## Exercise: screening gold-doped crystals for a chosen substitution energy

Using SevenNet-0 in SevenNet, I calculate the substitution energy of 9 gold-doped crystals one by one until one comes to 2.78 eV, within 0.07 eV. Here is the distance to the site's neighbours of each candidate, as known from previous calculations.

| candidate | crystal structure | defect | mean distance to neighbours (Å) |
|---|---|---|---|
| PtSi | Pnma | Au-doped, cell of 32 atoms | 2.787 |
| MgCu2 | R-3m | Au-doped, −1.5% biaxial strain in the (111) plane, cell of 24 atoms | 2.900 |
| CoIrSi4 | P4/mmm | Au-doped, cell of 24 atoms | 2.603 |
| Zn3CdHg4Te8 | R3m | Au-doped, cell of 48 atoms | 2.719 |
| MgIn3Pt2 | R3m | Au-doped, cell of 24 atoms | 2.864 |
| Ni3Pt | Cu3Au type | Au-doped, cell of 32 atoms | 2.653 |
| Al2NiRu | Heusler | Au-doped, cell of 32 atoms | 2.658 |
| LaScPd6 | P4/mmm | Au-doped, cell of 32 atoms | 2.868 |
| MgCd4O5 | C2/m | Au-doped, cell of 30 atoms | 2.372 |

Earlier results for gold-doped crystals show that those with a larger distance to the site's neighbours mostly have a lower substitution energy. I use this to choose the next candidate. My first calculation is for Au-doped MgCu2, which gives −0.20 eV. This is too low, so I take a crystal with a smaller distance to the site's neighbours next: Au-doped MgCd4O5, whose distance to the site's neighbours is 2.372 Å. It gives 2.75 eV. This is the crystal I was after, which ends the search.